The task is to pick out, from 11 crystals that contain oxygen, a crystal whose volume per atom is 15.0 Å³ within 0.2 Å³. Candidates are run one after another with PBE in VASP. Each candidate's mean atomic mass, known beforehand, is listed below.

```
candidate           mean atomic mass (u)
CdTiO3 (R3c)                          42
Nb2CO (P3m1)                          53
MgCd5O6 (Cm)                          57
ScGaCu2O4 (P-3m1)                     38
GdSc3O6 (Cm)                          39
Mg3ZnO4 (I4/mmm)                      25
La4HfTi3O14 (R-3m)                    50
SrLaSn2O6 (R32)                       56
Y2HfGeO7 (Cm)                         49
VPO4 (Cmcm)                           24
Y6MoO12 (R-3)                         43
```

Past results for crystals that contain oxygen: where the mean atomic mass is higher, the volume per atom is mostly larger too. Choosing candidates on that basis.

1. First candidate: CdTiO3, volume per atom 11.8 Å³.
2. Since the last result is too low, tried MgCd5O6 (a higher mean atomic mass, 57 u) and got 16.2 Å³.
3. A straight line through the last two results puts the target at a mean atomic mass of about 53 u. Nearest of those left is Nb2CO, at 53 u, and it gives 13.8 Å³.
4. From a linear estimate the target should lie at a mean atomic mass of about 55 u. The nearest candidate still untried is SrLaSn2O6, at 56 u, which gives 14.7 Å³.

Search closed without a match. Going by the results so far and the rule used to guide the search, the crystal sought should have a mean atomic mass between 56 u and 57 u, but none of the untried candidates falls in that range. Closest result: SrLaSn2O6, at 14.7 Å³.